At which biaxial strain in the (110) plane does the in-plane stress of LiCl (rock salt) come to −1.3 GPa, within 0.2 GPa? Calculations with LDA, carried out in Quantum ESPRESSO, are used to answer this. Runs are possible at -2, -1, +1 and +2 %, and at no intermediate or other setting.

Starting at −1 %, the calculation gives −0.9 GPa.
The result so far is too high, and since more stretching needs more tensile stress, the setting −2 % is the appropriate next step. It gives −1.9 GPa.
Neither −2 % nor −1 % gives a result within the tolerance, although the target of −1.3 GPa lies between them and they are neighbours among the available settings. The nearer one is −1 %, with −0.9 GPa. By linear interpolation, the target would be reached at about −1.4 %.